Among 14 crystals that contain gallium, a crystal with a minimum direct gap of 0.97 eV within 0.10 eV is sought. The candidates are calculated one after another with MS2 in GPAW.

Values of the volume per atom are available from earlier calculations for all candidates and are collected in the table below.

```
candidate              volume per atom (Å³)
Ga3As2P (P3m1)                       22.207
GaBN2 (P3m1)                          8.801
GaInN2 (P3m1)                        13.625
LiGaC (P6_3/mmc)                     12.500
GaAlN2 (P-4m2)                       11.135
Be2GaN2Cl (P-6m2)                     9.955
TaGaPt (half-Heusler)                17.907
AlGa2AsP2 (P3m1)                     21.384
GaAlP2 (I-42d)                       20.614
ScGaN2 (P3m1)                        13.102
GaBAs2 (P-4m2)                       17.947
Al2GaAs3 (P3m1)                      22.965
LiGaO2 (R-3m)                         8.982
Al2GaSbP2 (P3m1)                     23.284
```

Among crystals that contain gallium, a larger volume per atom has been found in earlier results to go mostly with a smaller minimum direct gap, and the selection was guided accordingly. The first crystal examined is Be2GaN2Cl, and its minimum direct gap is 1.44 eV. The value is too high, and ScGaN2, having a larger volume per atom of 13.102 Å³, is therefore examined. It gives 2.16 eV. Contrary to expectation, the calculation of ScGaN2 moves the result away from the target. The volume per atom is thus not all that counts, and the search is continued. To lower the result, a crystal with a larger volume per atom is selected: GaBAs2 (17.947 Å³). Its calculation yields 0.99 eV. This crystal meets the target within the tolerance and is thus the one being looked for.